## Dependence of the maximum zone-centre phonon frequency without LO shift of GeSn (wurtzite) on biaxial strain in the (11-20) plane

Target: a maximum zone-centre phonon frequency without LO shift of 226.4 cm⁻¹ for GeSn (wurtzite), to within 0.7 cm⁻¹. Variable: biaxial strain in the (11-20) plane. Calculations: PET-OMAD-S, UPET. Calculations are available only at -1.2, 0, +1.2 and +2.4 %.

Run 1: +2.4 %, result 216.2 cm⁻¹. Run 1 was placed at a boundary setting and returned a value below the target. All remaining candidates lie on one side of it. The next run, at 0 %, returned 226.2 cm⁻¹. This meets the target within the tolerance. No further runs were made.